This search goes through 11 crystals with the cubic perovskite structure to find one with a Young's modulus of 159.6 GPa, within 10.0 GPa. The Young's modulus is calculated for one candidate at a time, using PBEsol in the unnamed plane-wave code. For each candidate, the formation energy is already known from earlier calculations:

```
candidate,formation energy (eV/atom)
CaGeO3,-2.2918
YAlO3,-3.2960
NbPbO3,-2.0541
CsBaI3,-1.8113
CaNiCl3,-1.2628
ZrCdO3,-2.1505
SrGeO3,-2.3205
HfSnO3,-2.4274
SrHfO3,-3.3794
CsPbI3,-1.1601
ZnTlF3,-2.0746
```

To choose among the candidates, we lean on earlier results for crystals with the cubic perovskite structure. In those, a higher formation energy mostly came with a lower Young's modulus.

The first candidate is ZnTlF3, and its Young's modulus comes out as 84.5 GPa. Too low, so the next candidate should have a lower formation energy. We take HfSnO3 (−2.4274 eV/atom) and get 218.9 GPa. A linear estimate from the last two results points to a formation energy of roughly −2.2717 eV/atom. The closest remaining candidate is CaGeO3, at −2.2918 eV/atom, which gives 310.6 GPa. CaGeO3 does not follow the rule of thumb: its result moved away from the target. So the formation energy is not everything, and we continue. To bring the value down, we choose a crystal with a higher formation energy, namely ZrCdO3 (−2.1505 eV/atom). The result is 165.2 GPa. So this crystal matches within the tolerance, and the search stops here.